This search asks which share of O replaced by Se gives Cu2O (Pn-3m) a density of 5.14 g/cm³, to within 0.07 g/cm³. Each step is an r2SCAN0 calculation in the unnamed code. We can compute the crystal only at 0, 25, 50, 75 and 100 %.

A first calculation at 100 % yields 4.86 g/cm³. The search starts at an extreme setting, and the value there is too low. That leaves only one direction to go. Setting 50 % comes next and yields 5.54 g/cm³. Drawing a straight line through the two latest points puts the target near 79 %. At 75 %, the nearest setting we can use, the value is 5.09 g/cm³. The value falls inside the tolerance around the target, which ends the search after three runs.

Here are all the runs, in the order they were made.

```
share replaced (%)  density (g/cm³)
100                            4.86
50                             5.54
75                             5.09
```